## Selecting among crystals that contain ruthenium by volume per atom

Using r2SCAN+SOC in the unnamed code, we calculate the volume per atom of 10 crystals that contain ruthenium one by one until a value of 13.603 Å³, within 0.300 Å³, is found. The table below gives the known mean atomic mass for every candidate.

```
candidate,mean atomic mass (u)
V7Ru (Im-3m),57.2
RuSi (Pnma),64.6
CaRu4Sn6 (I-42m),105.1
IrRuWMo (Pmmm),143.3
Ru4SiGe (P4/mmm),84.2
In3Ru2Pb (Pmmm),125.6
TiAgRuW (P4mm),110.2
NbRuSb (half-Heusler),105.2
TaRu (Cmmm),141.0
IrRuSiGe (P4mm),98.5
```

Earlier results for crystals that contain ruthenium link a higher mean atomic mass to a larger volume per atom in most cases, and the candidates are chosen accordingly.

The first candidate is TaRu, with a calculated volume per atom of 15.721 Å³. Being above the target, the result calls for a lower mean atomic mass. The next candidate, In3Ru2Pb at 125.6 u, gives 21.585 Å³. Against the rule of thumb, In3Ru2Pb leads away from the target, indicating that the mean atomic mass alone does not decide the result. We continue the search. Since the result exceeds the target, the next candidate has a lower mean atomic mass. This is V7Ru (57.2 u), which gives 13.175 Å³. Drawing a straight line through the last two points gives a mean atomic mass of about 60.7 u for the target. RuSi, with 64.6 u, is the nearest of those left and gives 13.430 Å³. This matches the target of 13.603 Å³, so the search ends with this crystal.